**Searching over the strain along [001] under uniaxial stress for a chosen uniaxial stress of TaMo3Se3S5 (Pm)**

Which strain along [001] under uniaxial stress brings the uniaxial stress of TaMo3Se3S5 (Pm) to -0.720 GPa, give or take 0.100 GPa? The calculations below, done with GFN1-xTB in tblite 0.8.0, settle it. As for the grid, it covers -1.5, -0.75, +0.75 and +1.5 % and nothing in between, since no other settings could be run.

A first run at +0.75 % yields 0.639 GPa. The value so far is too high. Since more stretching needs more tensile stress, the next setting to try is -1.5 %, which gave -1.549 GPa. From a linear estimate through the last two runs, the target should be near -0.65 %. The closest available setting, -0.75 %, gives -0.709 GPa. With that, the target is met within tolerance and no further runs are needed.